Setting the biaxial strain in the (001) plane to match a wanted strain normal to the plane for MnCo7 (P4/mmm)

Goal of this workflow: a strain normal to the plane of 2.3 % (within 0.3 %) for MnCo7 (P4/mmm), reached by adjusting the biaxial strain in the (001) plane. Each run is a PBEsol calculation in GPAW 26.7.0. Only the following settings are available for runs: -2.4, -1.2, +1.2 and +2.4 %.

To begin, we calculate at +2.4 %. The result is -2.7 %. We know that a crystal that is stretched in a plane usually gets thinner across it. With the current value too low, the workflow steps to -1.2 % and obtains 1.2 %. A linear estimate from the last two runs suggests -2.2 %. The nearest setting on offer is -2.4 %, and it gives 2.4 %. That is close enough to 2.3 %, and the search ends after three runs.